How to find the pressure that gives HfNbO4 (P-4m2) a wanted lattice parameter a

Our question is simple to state: what pressure brings the lattice parameter a of HfNbO4 (P-4m2) to 3.571 Å, to within 0.001 Å? Calculations with PBE in VASP will tell us. Runs are available at 0, 1.5, 3 and 6 GPa and at no other settings.

A first calculation at 0 GPa yields 3.578 Å. Our current value is too high. Because pressure usually shortens the lattice parameters, the next run uses 1.5 GPa, and the result is 3.571 Å. This lies within the tolerance, so we are done.